Effective hole mass screening of crystals that contain sulfur

The task is to find which of 9 crystals that contain sulfur has an effective hole mass of 0.500 mₑ, within 0.030 mₑ. We calculate the effective hole mass one candidate at a time with r2SCAN in the unnamed code. Earlier calculations give the band gap of each candidate, as listed below.

```
candidate     structure  band gap (eV)
Li2CuPS4            I-4            2.4
Zn3TeS2            P3m1            0.8
ZnCdHg4S6            Cm            0.4
Mg5Te4S           I-4m2            2.8
Zr2ZnPbS6          Pmm2            1.8
Cu4SeC4S3N4         R3m            2.3
Mg2ZnHgTe2S2       Fmm2            1.4
CdAg2SiS4         I-42m            1.4
CdS            wurtzite            1.6
```

Earlier results show a trend within crystals that contain sulfur. A larger band gap mostly comes with a larger effective hole mass, which points to the next candidate.

The first calculation, for Mg2ZnHgTe2S2, returns an effective hole mass of 0.296 mₑ. That is too low, so the next candidate has a larger band gap: Zr2ZnPbS6, at 1.8 eV. It gives 0.822 mₑ. The linear estimate from the last two results points to a band gap near 1.6 eV. We take CdS (1.6 eV), the nearest of those left, and get 0.407 mₑ. After three runs, the search stops with no hit. The rule that guides it points to a band gap from 1.6 eV to 1.8 eV, and the remaining candidates all lie outside that window. CdS comes closest, with 0.407 mₑ.